Calculations with r2SCAN in the unnamed code are used to find out at which thickness of a film with (110) faces the minimum direct gap of In2AsP (I-42d) equals 1.126 eV, to within 0.050 eV. Only the settings 4.3, 8.6, 12.9 and 17.2 Å can be computed.

At 17.2 Å, the first calculation gives 1.020 eV. With the first run at the edge of the available settings already too low, the search can only continue in one direction. It proceeds to 12.9 Å, where the result is 1.149 eV. That is close enough to the target of 1.126 eV, and the search stops after two runs.